## Solution: choosing the biaxial strain in the (001) plane that gives BaSr2Sn3O9 (P4/mmm) its wanted volume per atom

Using rigid-ion Morse in LAMMPS, runs at several settings of biaxial strain in the (001) plane are made until the volume per atom of BaSr2Sn3O9 (P4/mmm) lies within 0.050 Å³ of 13.236 Å³. The setting must be one of -3, -1.5, 0, +1.5 and +3 %, as no other runs are possible.

At 0 %, the first run gives 13.655 Å³. So far the result is too high, and stretching a crystal usually gives it more volume. This points to -1.5 % as the next setting. It gives 13.386 Å³.

From the last two runs, a linear estimate gives about -2.3 %. Of the settings available, -3 % is nearest: 13.128 Å³. Neither -3 % nor -1.5 % gives a result within the tolerance, although the target of 13.236 Å³ lies between them and no setting exists in between. The nearer one is -3 %, which gives 13.128 Å³. Interpolating linearly, the target would be reached at about -2.4 %.